At what strain along [001] under uniaxial stress does the minimum direct gap of NaCl (rock salt) come to 4.948 eV, within 0.005 eV? To find out, calculations were run with LDA in CP2K 2026.2. Calculations are available only at the settings -1, 0, +1 and +2 %.

The initial run is made at 0 % and gives 4.989 eV. This is too high. A single run does not show which way the setting should move, so a second run is made at +2 %. It gives 4.912 eV. A straight line fitted to the previous two runs crosses the target at about +1.1 %. The next calculation uses the closest available setting, +1 %, and yields 4.949 eV. This is close enough to the target of 4.948 eV, and the search stops.